Aim: find which of 11 crystals that contain arsenic has an effective hole mass of 0.106 mₑ, within 0.020 mₑ. The effective hole mass is calculated with rSCAN in GPAW, one candidate at a time.

Known values of band gap from earlier calculations are given in the table for each candidate.

```
candidate     structure  band gap (eV)
Al4AsP3            Amm2           1.67
Al5GaAs6           Pmm2           1.77
AlIn2As3          I-4m2           0.76
Al2InSbAs2        I-4m2           1.10
Ga2AsP              R3m           1.41
B3Sb2As            P3m1           0.87
YAlAs2             P3m1           1.29
Al4As3P            Amm2           1.64
Al3AsP2            P3m1           1.69
Mg3As2            Pn-3m           1.18
GaAs        zinc blende           0.92
```

Guide for the search: in earlier results for crystals that contain arsenic, the effective hole mass is mostly larger where the band gap is larger.

Run 1 is for Mg3As2. It gives 0.560 mₑ. Above the target. Next candidate: AlIn2As3, with a smaller band gap of 0.76 eV. Result: 0.122 mₑ. This is the crystal we were looking for. No further candidate is needed.